This work finds, by PBEsol calculations with VASP 6.6.1, the biaxial strain in the (010) plane for which the volume per atom of ZrHfTi2N4 (Pmmm) equals 10.45 Å³ to within 0.02 Å³. The accessible settings are limited to -0.8, 0, +0.8 and +1.6 %.

At 0 %, the initial calculation yields 10.58 Å³.

At this stage the result is too high. It is known that stretching a crystal usually gives it more volume. The search therefore moves to -0.8 %, which yields 10.45 Å³. This meets the target: at -0.8 %, the value is 10.45 Å³, after two runs.